Adjusting strain along [010] under uniaxial stress to reach a chosen density in Ga (Cmce)

Aim: find the strain along [010] under uniaxial stress at which the density of Ga (Cmce) reaches 5.740 g/cm³, within 0.005 g/cm³. Calculations with PET-OMat-S in UPET answer this. The choice of setting is limited to -2, -1, 0, +1 and +2 %.

The first run, at 0 %, gives 5.717 g/cm³. The value is too low. We know that stretching a crystal usually lowers its density. So we move to -2 %. The result is 5.762 g/cm³.

Drawing a straight line through the last two results points to about -1.0 %. The next run is at -1 %, the nearest possible. It gives 5.741 g/cm³. The target 5.740 g/cm³ is met within the tolerance. The search ends here.